Determination of the biaxial strain in the (0001) plane at which ScRuP (P-62m) attains a prescribed in-plane stress

Calculations with PBE, performed with VASP 6.6.1, are used to establish at which biaxial strain in the (0001) plane the in-plane stress of ScRuP (P-62m) comes to 6.17 GPa within 0.70 GPa. The settings open to calculation are restricted to -2, -1, +1 and +2 %.

The starting point is −2 %, for which −7.05 GPa is found. The value obtained so far is too low. Since more stretching needs more tensile stress, the next run is made at −1 %, which gives −3.40 GPa. From a straight line through the two most recent results, the target is expected at about +1.6 %. At +2 %, the closest setting available, 6.33 GPa is obtained. The deviation from the target of 6.17 GPa is within the tolerance, so the search stops here, after three runs in all.